Finding the strain along [110] under uniaxial stress that gives GeO2 (rutile) a desired electronic permittivity

The question addressed here is at which strain along [110] under uniaxial stress the electronic permittivity of GeO2 (rutile) reaches 4.428, within 0.004, and it is answered by PBEsol calculations in the unnamed plane-wave code. Calculations are available only at -2, -1, 0, +1 and +2 %, so the answer can be given only in terms of these settings.

The search begins at +1 %, where the calculation yields 4.487. This value is above the target, and to find out which way to proceed a second run is made at -1 %, which gives 4.445. From a straight line through the last two results, the target should be reached at about -1.8 %, and the run at the nearest available setting, -2 %, yields 4.426. With this value inside the tolerance, the search is complete, having taken three runs in total.